**The biaxial strain in the (110) plane required for a given in-plane stress of Ta4N5 (I4/m)**

This entry determines the biaxial strain in the (110) plane at which Ta4N5 (I4/m) attains an in-plane stress of 13.14 GPa, within a tolerance of 1.00 GPa. The calculations use PBEsol and were run in VASP. It should be understood that results can be obtained solely at -2, -1, +1 and +2 %.

A first calculation at +1 % yields 6.61 GPa. The value obtained so far is too low. Since more stretching needs more tensile stress, the next run is made at +2 %, which gives 12.61 GPa. The deviation from the target is within the tolerance, and the search ends here.